Using MACE-MPA-0 in MACE, I searched for the strain along [001] under uniaxial stress that brings the density of WO3 (Cmcm) to 6.56 g/cm³, within 0.01 g/cm³. Runs can be done at 0, +1.2, +2.4 and +3.6 % and at no other setting.

The first run, at 0 %, gave 6.65 g/cm³. At this point the result was too high. It is known that stretching a crystal usually lowers its density, and that told me which side to search on. The next setting was +1.2 %, with a result of 6.60 g/cm³. Following a straight line through the last two runs leads to about +2.2 %. The nearest available setting, +2.4 %, gave 6.55 g/cm³. Since this lies within the tolerance, no further runs were needed. The search took three runs in total.